At which pressure does the mean nearest-neighbour distance of Si2Ge (Imma) reach 2.3573 Å, within 0.0030 Å? Calculations with PET-OMat-S in UPET are used to answer this. Calculations are available at 0, 1.5, 3, 4.5 and 6 GPa and at no other settings.

At 4.5 GPa, the starting point, the result is 2.3448 Å.

With the current result too low, the next step follows from the fact that pressure usually brings the atoms closer together. That step is 3 GPa, and its value is 2.3573 Å.

That is close enough to the target of 2.3573 Å, so no further run is needed.